At what biaxial strain in the (0001) plane does the in-plane stress of HfSiC2 (P3m1) reach −1.9 GPa, to within 0.4 GPa? Calculations with optB88-vdW in CP2K answer the question. The calculations can only be run at a fixed set of settings, however: -1.6, -0.8, +0.8 and +1.6 %.

At +1.6 %, the starting point, the result is 3.7 GPa. Because more stretching needs more tensile stress, a value that is too high points towards −0.8 %. Running that setting yields −2.2 GPa. That lies within the tolerance, and no further runs are needed. Between the runs, an interpolation puts exactly −1.9 GPa at about −0.678 %.